## A crystal of required maximum zone-centre phonon frequency without LO shift, sought among crystals that contain oxygen

Candidates are drawn from 9 crystals that contain oxygen, and for each in turn the maximum zone-centre phonon frequency without LO shift is calculated with MACE-MPA-0 in MACE. The aim is a value of 624.7 cm⁻¹, within 20.0 cm⁻¹.

The mean nearest-neighbour distance of each candidate is known from earlier calculations and is listed below.

| candidate | structure | mean nearest-neighbour distance (Å) |
|---|---|---|
| HgSO4 | F-43m | 1.6028 |
| NaNb2BiO6 | P4mm | 2.1061 |
| Sc2Si3N4O3 | P-42_1m | 1.7665 |
| BaCaRu2O6 | P4/mmm | 2.1404 |
| LiAg7O4 | R-3m | 2.0325 |
| Ba2SrHf3O9 | P4/mmm | 2.2562 |
| La2TiPbO6 | I4/m | 2.1025 |
| ZrTiGe2O6 | P4mm | 2.0062 |
| Ba3GeO | Pm-3m | 2.9218 |

The choice is guided by earlier results for crystals that contain oxygen, in which a larger mean nearest-neighbour distance is mostly accompanied by a lower maximum zone-centre phonon frequency without LO shift.

The search begins with LiAg7O4, which gives 681.6 cm⁻¹. The result exceeds the target. The next candidate is therefore NaNb2BiO6, whose mean nearest-neighbour distance is larger at 2.1061 Å, and it yields 618.7 cm⁻¹. With the target of 624.7 cm⁻¹ met within the tolerance, the search ends here, after two runs, with this crystal.